This entry searches 10 films that contain tungsten for one whose surface energy is 2.8 J/m² to within 0.1 J/m². Candidates are calculated one after another with r2SCAN, using the unnamed code.

The following table gives, for each candidate, the mean nearest-neighbour distance obtained in earlier calculations.

```
candidate       crystal structure    film  mean nearest-neighbour distance (Å)
TiWO4(100)                P-42_1m   9.6 Å                                1.885
W4Mo3(110)                 I4/mmm   6.7 Å                                2.671
TiWPC(11-20)                  R3m   7.8 Å                                2.148
W2MoSi6(100)                 C2/m  15.6 Å                                2.556
TaWMo2(010)                  Cmm2   4.6 Å                                2.572
TiW2CN2(11-20)              P-6m2   8.6 Å                                2.089
WMoSi4(100)                  C2/m  15.6 Å                                2.556
In2WO6(001)              P4_2/mnm  19.3 Å                                1.964
RuWO4(100)                   Cmmm   6.8 Å                                1.888
Nb5W2(100)                 I4/mmm   6.4 Å                                2.664
```

Within films that contain tungsten, previous results suggest that a larger mean nearest-neighbour distance usually comes with a higher surface energy, so the mean nearest-neighbour distance serves as a guide. Starting with TiW2CN2(11-20), the calculation gives 3.5 J/m². As the result is too high, the search moves to a smaller mean nearest-neighbour distance and takes TiWO4(100) (1.885 Å), which comes out at 1.1 J/m². By a linear estimate from the last two results, the target corresponds to a mean nearest-neighbour distance near 2.030 Å. The closest remaining candidate is In2WO6(001) (1.964 Å), which yields 1.4 J/m². After three runs, the closest result remains that of TiW2CN2(11-20), at 3.5 J/m². The search rule and the values obtained so far indicate that the wanted crystal has a mean nearest-neighbour distance between 1.964 Å and 2.089 Å, and as no untried candidate lies in that range, the search ends without a match.